Our goal here: a volume per atom of 10.115 Å³ for Fe3O4 (Fd-3m), within 0.005 Å³, by choosing the right strain along [001] under uniaxial stress. All runs are done with PBEsol in VASP. Runs can only be done at the following settings: -2, -1, 0, +1 and +2 %.

At 0 %, our first calculation gives 10.087 Å³. It helps to remember that stretching a crystal usually gives it more volume. Our value is too low, so +2 % is the next setting on the right side, and it gives 10.139 Å³. A linear estimate from the last two runs points to about +1.1 %. We take +1 %, the closest available setting, and get 10.113 Å³. That is close enough to 10.115 Å³, and the search ends after three runs.